This experiment determines, with PBEsol in VASP, the biaxial strain in the (001) plane at which HfNb2WN4 (Pmm2) has a volume per atom within 0.01 Å³ of 10.72 Å³. The available settings are limited to 0, +0.5, +1 and +1.5 %, and each run uses one of these.

At 0 % the first result is 10.50 Å³.

The current result is too low. It is known that stretching a crystal usually gives it more volume, so the search moves to +1 %, where the value is 10.64 Å³.

The last two runs, joined by a straight line, place the target at about +1.57 %. At +1.5 %, the nearest setting available, the result is 10.72 Å³.

That lies within the tolerance, and no further runs are needed.